The task is to find which of 13 crystals of space group P-3m1 has an elastic constant C12 of 39.0 GPa, within 2.0 GPa. The elastic constant C12 is calculated for one candidate at a time, with LDA in CP2K.

From earlier calculations, the volume per atom of each candidate is already known, and the values are listed below.

| candidate | volume per atom (Å³) |
|---|---|
| Sc2AlN3 | 9.95 |
| Sc2Ge2Se5 | 22.17 |
| ZrSeS | 22.31 |
| TiSnSe4 | 22.53 |
| BiSe | 28.28 |
| Pb6SeS5 | 24.89 |
| Al2Ge2Se5 | 20.95 |
| CdH2O2 | 9.31 |
| In2Se2S | 23.78 |
| Sc2Se3 | 23.12 |
| Al2Cd2Se5 | 23.61 |
| SnSeS | 23.02 |
| SbTe | 30.98 |

Since earlier results for crystals of space group P-3m1 show that a larger volume per atom mostly comes with a lower elastic constant C12, we choose the next candidate with this in mind.

Beginning with CdH2O2, we find an elastic constant C12 of 66.7 GPa. That is too high, so the next candidate should have a larger volume per atom: Sc2AlN3, with 9.95 Å³, which gives 129.1 GPa. The result for Sc2AlN3 does not follow the expected trend and lies further from the target. So the volume per atom is not all that counts, and the search goes on. Since the result is above the target, we turn to a crystal with a larger volume per atom, namely BiSe (28.28 Å³). It gives 31.6 GPa. A linear estimate based on the last two results gives a volume per atom of about 26.89 Å³, and Pb6SeS5, with 24.89 Å³, is closest among the remaining candidates. Its result is 32.0 GPa. The result is too low, so we pick Al2Cd2Se5, which has a smaller volume per atom of 23.61 Å³. Its calculation gives 40.3 GPa. We have therefore found the crystal in question and can stop here.